Which of 9 crystals that contain sulfur has an effective electron mass of 0.48 mₑ, within 0.02 mₑ? We calculate the effective electron mass one candidate at a time with PBEsol in CP2K. Previous calculations provide the following values of minimum direct gap for the candidates:

| candidate | minimum direct gap (eV) |
|---|---|
| ZnCd2SeS2 (Imm2) | 0.9 |
| Zn2CdHgS4 (P3m1) | 0.6 |
| Zn3Cd2Se2S3 (R3m) | 1.0 |
| Sc2AlGaS5O (Cm) | 0.6 |
| Hg2Pb6Se5S3 (Pm) | 0.6 |
| CdPbS2 (P3m1) | 1.7 |
| ScAl2GaS6 (R3) | 1.5 |
| KTaSO2 (P4mm) | 2.2 |
| ZnCdSi2S6 (R3) | 1.5 |

Among crystals that contain sulfur, previous calculations indicate that those with a larger minimum direct gap tend to have a larger effective electron mass. The search uses this trend.

We start with Zn3Cd2Se2S3, which gives 0.11 mₑ. The value is too low. Next comes KTaSO2, with a larger minimum direct gap of 2.2 eV, giving 0.50 mₑ. No further candidates need to be examined, since this crystal meets the tolerance.